This search seeks the biaxial strain in the (0001) plane for which the density of AlGaIn2O6 (R3) equals 6.06 g/cm³ within 0.01 g/cm³. All runs are SevenNet-l3i5 calculations in SevenNet. Only the settings -1.2, 0, +1.2 and +2.4 % are available for calculation.

A first calculation at 0 % gives 6.23 g/cm³. The last result was too high. The relevant physical fact is that stretching a crystal usually lowers its density. Accordingly, +1.2 % was chosen next. This run gave 6.15 g/cm³. Drawing a straight line through the last two runs gives about +2.6 %. At +2.4 %, the nearest available setting, the result is 6.06 g/cm³. The target is met within the tolerance. The search ends with this run.